Goal: a band gap of 3.1 eV, within 0.2 eV. Candidates: 9 crystals that contain tin. Method: HSE06 in VASP, one candidate per run. Known values of the mean atomic mass for all candidates:

```
candidate            structure  mean atomic mass (u)
BaCaSnO4                Cmc2_1                  51.4
Cd2Ag4GeSnS8                Pm                  69.0
HfSn3O8                  I-42m                  55.2
SrSnO3        cubic perovskite                  50.9
Pd3Sn                    Fm-3m                 109.5
SrSnS3        cubic perovskite                  60.5
SrSnSe3       cubic perovskite                  88.6
SnO2                    P6_322                  50.2
Ba2ZrSnO6                Fm-3m                  58.1
```

The rule for crystals that contain tin is simple. A higher mean atomic mass mostly comes with a smaller band gap. So mean atomic mass guides the search.

1. Start with Pd3Sn. The result is 0.0 eV.
2. The result is below the target. We pick a crystal with a lower mean atomic mass. This is SrSnSe3, at 88.6 u. It gives 0.0 eV.
3. Below the target. The next candidate, SrSnS3, has a lower mean atomic mass of 60.5 u. It gives 0.0 eV.
4. Too low. Next is SrSnO3, whose mean atomic mass is lower (50.9 u). The result is 3.2 eV.

This crystal fits. The search stops here.